I want to know at which share of Ge replaced by Sn the static permittivity of Si3Ge3N8 (Cc) reaches 10.84, within 0.20. I answer this with PBEsol calculations in the unnamed code. The available runs cover 0, 33.3, 66.7, 83.3 and 100 % and nothing in between.

Starting at 83.3 %, I obtain 11.84.

The result lies above the target. I do not yet know which way to go, so I try 33.3 %, which gives 9.87.

A linear estimate gives about 58 %. The nearest available setting is 66.7 %, and there the value is 10.98.

That is within the tolerance, so I ended the search here after three runs.